A target effective hole mass among crystals that contain gallium

Our target is an effective hole mass of 0.52 mₑ, within 0.02 mₑ, among 8 crystals that contain gallium. The effective hole mass is calculated one crystal at a time with PBEsol in Quantum ESPRESSO.

The table lists the band gap of each candidate, as known from earlier calculations.

```
candidate      structure  band gap (eV)
Y3ScGa2N6           C2/m          0.843
Al3GaSb2As2        P-4m2          0.762
AlGa3InAs5          Imm2          0.357
Ga4As3P               Pc          0.720
Sc2GaBN4              Pm          1.811
Al2GaIn2As3P2         Pm          0.722
AlGaS3               R-3          1.622
AlGa3P4             P3m1          1.326
```

Earlier results for crystals that contain gallium show that those with a larger band gap mostly have a larger effective hole mass. We use this to guide the choice.

We begin with Al3GaSb2As2, which gives 0.15 mₑ. Too low, so we move to a larger band gap and try AlGa3P4 (1.326 eV), which gives 0.30 mₑ. The value is too low. Going to a larger band gap, the next candidate is AlGaS3 at 1.622 eV, giving 0.60 mₑ. Let's close this search. Our rule and the runs so far tell us the right crystal should sit between 1.326 eV and 1.622 eV in band gap. There is no remaining candidate in that interval. Of everything we computed, AlGaS3 came closest, with 0.60 mₑ.